# Screening films with (110) faces for a target density of states near the Fermi level

We look among 11 films with (110) faces for one with a density of states near the Fermi level of 0.42 states/eV per atom, within 0.04 states/eV per atom. The density of states near the Fermi level is calculated for one candidate at a time, with r2SCAN+rVV10 in the unnamed code.

Earlier calculations provide the following values of mean nearest-neighbour distance.

<table>
<tr><th>candidate</th><th>crystal structure</th><th>film</th><th>mean nearest-neighbour distance (Å)</th></tr>
<tr><td>NiSn(110)</td><td>Pnma</td><td>9.6 Å</td><td>2.50</td></tr>
<tr><td>ScAl2GaP4(110)</td><td>P4/mmm</td><td>12.9 Å</td><td>2.49</td></tr>
<tr><td>Cu(110)</td><td>fcc</td><td>8.8 Å</td><td>2.46</td></tr>
<tr><td>Ta2Ni3(110)</td><td>P4/nmm</td><td>4.4 Å</td><td>2.41</td></tr>
<tr><td>Nb8In(110)</td><td>I4/mmm</td><td>6.9 Å</td><td>2.79</td></tr>
<tr><td>BeNi(110)</td><td>CsCl type</td><td>7.3 Å</td><td>2.21</td></tr>
<tr><td>HfTiSi2Ge2(110)</td><td>F222</td><td>8.6 Å</td><td>2.53</td></tr>
<tr><td>MgSc(110)</td><td>CsCl type</td><td>12.6 Å</td><td>3.07</td></tr>
<tr><td>Hf2TiC3(110)</td><td>I4/mmm</td><td>9.1 Å</td><td>2.20</td></tr>
<tr><td>NiSi(110)</td><td>Pnma</td><td>8.4 Å</td><td>2.21</td></tr>
<tr><td>Ta3WMo2(110)</td><td>P4/mmm</td><td>6.8 Å</td><td>2.75</td></tr>
</table>

In earlier results for films with (110) faces, a higher density of states near the Fermi level mostly comes with a larger mean nearest-neighbour distance. Candidates are chosen with this in mind. A first calculation, for Ta2Ni3(110), gives 0.66 states/eV per atom. Too high, so a crystal with a smaller mean nearest-neighbour distance is tried: BeNi(110), at 2.21 Å, which gives 0.45 states/eV per atom. This is the crystal sought. In total, two runs were made.